I was looking for one among 11 crystals that contain cadmium with a bulk modulus of 42.1 GPa, to within 0.9 GPa. Each candidate was calculated in turn in LAMMPS 22 Jul 2025 using Stillinger-Weber.

Values of mean nearest-neighbour distance for all candidates were available from earlier calculations, as follows:

| candidate | structure | mean nearest-neighbour distance (Å) |
|---|---|---|
| Zn2Cd2TeSe3 | Cm | 2.5450 |
| Cd5Se4S | R3m | 2.5883 |
| ZnCd4Te5 | Cm | 2.7414 |
| Cd5HgTe6 | P31m | 2.8017 |
| ZnCd2Hg2S5 | Cm | 2.4573 |
| Zn2Cd2HgTe5 | Cm | 2.7005 |
| ZnCdTe2 | Pmc2_1 | 2.6850 |
| Zn5Cd3Se3S5 | Cm | 2.4112 |
| Zn2CdHgTe4 | Cm | 2.6790 |
| Zn5CdTe3Se3 | P3m1 | 2.5302 |
| Cd6Te2SeS3 | Pmm2 | 2.6024 |

I relied on a trend seen in earlier results for crystals that contain cadmium: a larger mean nearest-neighbour distance mostly came with a lower bulk modulus.

I started with Cd5Se4S, which gave 55.0 GPa.

The result was above the target, so the next candidate needed a larger mean nearest-neighbour distance. I chose ZnCd4Te5 (2.7414 Å), which gave 44.6 GPa.

A linear estimate from the previous two results put the target at a mean nearest-neighbour distance near 2.7782 Å. Next was Cd5HgTe6, whose mean nearest-neighbour distance of 2.8017 Å was the closest left, and it came out at 42.6 GPa.

The result was within the tolerance, so the search among the crystals ended here after three runs.